Goal: find which of 12 crystals of space group R-3m that contain iron comes to an elastic constant C12 of 28.0 GPa, within 5.0 GPa. I ran SevenNet-l3i5 in SevenNet, one candidate after another. I collected the mean nearest-neighbour distance of the candidates from earlier calculations in this table:

```
candidate   mean nearest-neighbour distance (Å)
InFe6Si                                   2.398
FeCoSi4                                   2.315
Fe6SiSn                                   2.406
Fe3SnPb                                   2.635
FeCoNi2                                   2.459
FePdSi4                                   2.315
Mn3Fe3Ge2                                 2.466
LiDy4Cd2Fe                                2.904
FeNi4Pt2                                  2.529
Ga2Fe3Co3                                 2.440
GaFe2Ag4Si                                2.745
Y4MgScFe2                                 3.082
```

The choice follows a trend seen earlier among crystals of space group R-3m that contain iron, where a larger mean nearest-neighbour distance mostly goes with a lower elastic constant C12.

I began with FePdSi4 and got 136.4 GPa. Since the result is above the target, I picked GaFe2Ag4Si, with a larger mean nearest-neighbour distance of 2.745 Å. Its result is 105.2 GPa. To bring the value down I chose Y4MgScFe2, with a larger mean nearest-neighbour distance (3.082 Å). It gives 26.4 GPa. That is close enough to 28.0 GPa, so the search ends with this crystal.